Using GPAW with PBE, 13 crystals that contain sodium are screened one at a time for a band gap of 0.852 eV, within 0.100 eV. All geometries come from an earlier relaxation with PBEsol.

Known values of mean atomic mass for all candidates are given in the following table.

| candidate | structure | mean atomic mass (u) |
|---|---|---|
| NaTlNiF4 | I4mm | 51.7 |
| NaNbO3 | P4/mbm | 32.8 |
| NaGaGe2O6 | C2/c | 33.4 |
| NaLiGe4N6 | Cm | 33.7 |
| Na6GeSe | P-6m2 | 36.2 |
| NaCaSiHO4 | P2_1 | 19.5 |
| Na2CaZrS4 | Pc | 38.2 |
| Na2ZnPbO4 | C222_1 | 47.8 |
| NaCaI3 | Pnma | 88.8 |
| Na2CO3 | C2/m | 17.7 |
| KNaGa2O4 | C2/m | 33.2 |
| Na2Ga2Si3GeO12 | P1 | 26.7 |
| Na2ZnGeO4 | C222_1 | 31.0 |

Earlier results for crystals that contain sodium show that those with a higher mean atomic mass mostly have a smaller band gap. This guides the choice of candidates.

1. The first candidate is NaGaGe2O6, and its band gap comes out as 2.848 eV.
2. Next, NaTlNiF4, picked for its higher mean atomic mass of 51.7 u because the last value was too high. It returns 0.829 eV.

The crystal meets the requirement, so no further candidates are checked. Total: two runs.